**Hf (hcp): maximum zone-centre phonon frequency without LO shift against shear strain between [0001] and [11-20]**

At which shear strain between [0001] and [11-20] does the maximum zone-centre phonon frequency without LO shift of Hf (hcp) come to 97.41 cm⁻¹? The answer is found by calculations with r2SCAN in the unnamed code. A deviation of up to 0.60 cm⁻¹ is accepted. Calculations are restricted to the settings 0, +1.5, +3 and +4.5 %.

A first calculation is made at +3 %. It returns 98.75 cm⁻¹. The first value exceeds the target. To find the direction, a second run is made at +4.5 %. Its result is 101.80 cm⁻¹. The last step increased the distance to the target. The next setting, +1.5 %, lies on the other side. The calculation gives 95.85 cm⁻¹. The results for the neighbouring settings +1.5 % and +3 % enclose the target of 97.41 cm⁻¹. Both lie outside the tolerance. The workflow reports +3 % as the closest, with 98.75 cm⁻¹. A straight line through the two results crosses the target at about +2.3 %.